Which of the films that contain carbon has the wanted work function

Which of 10 films that contain carbon has a work function of 3.60 eV, within 0.07 eV? To find out, we calculate the work function with PBEsol in VASP 6.6.1 for one candidate after another.

We already have the mean nearest-neighbour distance of every candidate from earlier calculations. These values are:

```
candidate	crystal structure	film	mean nearest-neighbour distance (Å)
ZrTi2CN2(110)	I4/mmm	8.8 Å	2.0706
ZrVC2(001)	–	8 Å, Zr at the surface	2.0490
Ta2Nb2Mo2C3(001)	C2/m	20.9 Å	2.1338
Hf4CN(010)	Cmmm	7.5 Å	2.2092
TaC(110)	zinc blende	10.2 Å	2.0376
RuC2(100)	Pmmn	6.4 Å	1.6300
HfTaC2(110)	P4/mmm	9.0 Å	2.1845
Si3PbC4(11-20)	P3m1	4.8 Å	1.8476
Zr5C2N3(100)	C2/m	14.6 Å	2.2154
HfTi2CN2(10-10)	P-3m1	8.0 Å	2.0242
```

Among films that contain carbon, a larger mean nearest-neighbour distance has mostly gone with a smaller work function in earlier results. We use this to pick the next candidate.

First we calculate TaC(110), which gives 4.09 eV. The result lies above the target, so the search moves to a larger mean nearest-neighbour distance. Ta2Nb2Mo2C3(001), at 2.1338 Å, gives 4.52 eV. Contrary to the rule of thumb, Ta2Nb2Mo2C3(001) takes us further from the target. The mean nearest-neighbour distance clearly does not decide everything, and we carry on. Since the result exceeds the target, the next choice is Zr5C2N3(100), whose mean nearest-neighbour distance of 2.2154 Å is larger. It yields 2.66 eV. A straight line through the last two results puts the target at a mean nearest-neighbour distance of about 2.1742 Å. Of the remaining candidates, HfTaC2(110) comes nearest (2.1845 Å), and it gives 3.58 eV. This crystal meets the target of 3.60 eV, and the search stops after four runs.